Looking for the biaxial strain in the (001) plane that gives Th2SbN2 (I4/mmm) a mean nearest-neighbour distance of 2.576 Å (within 0.001 Å). Using PBEsol in the unnamed plane-wave code. Settings are limited to -3, -2, -1 and 0 %. Other values cannot be run.

First calculation at -3 % gives 2.548 Å.
So far the value is too low. We know that stretching a crystal usually moves its atoms apart. That points to -2 %, which gives 2.557 Å.
From a straight line through the last two results: about +0.1 %. Nearest setting, 0 %, gives 2.576 Å.
That is within the tolerance. We stop here.